An effective electron mass of 0.36 mₑ, within 0.01 mₑ, is sought among 11 crystals of space group C2/m, calculating the candidates one by one with LDA in SIESTA. All structures used here had previously been relaxed with PBEsol. Earlier calculations give the band gap of each candidate, as listed in the table below.

\begin{tabular}{lr}
\hline
candidate & band gap (eV) \\
\hline
GaInO3 & 1.5 \\
NaLiS2 & 1.2 \\
Li2GaInO4 & 2.8 \\
Li2GaBO4 & 3.4 \\
Li3Al2GaO6 & 5.1 \\
Li2ScGaO4 & 3.8 \\
CdSnO3 & 0.6 \\
Y2Al4GaInN8 & 0.7 \\
Al2Ga2GeO8 & 2.9 \\
Sc4InN5 & 0.6 \\
YSc3In2N6 & 0.6 \\
\hline
\end{tabular}

The choice is guided by earlier results for crystals of space group C2/m, in which the effective electron mass is mostly larger where the band gap is larger. Starting with GaInO3, the result is 0.20 mₑ. The result is too low, which points to a larger band gap. The next candidate is therefore Li2GaBO4, with a band gap of 3.4 eV, and it gives 0.52 mₑ. A linear estimate from the last two results places the target near a band gap of 2.4 eV. The closest remaining candidate is Li2GaInO4 (2.8 eV), which gives 0.36 mₑ. The crystal sought is thus found, its value meeting the target of 0.36 mₑ within the tolerance.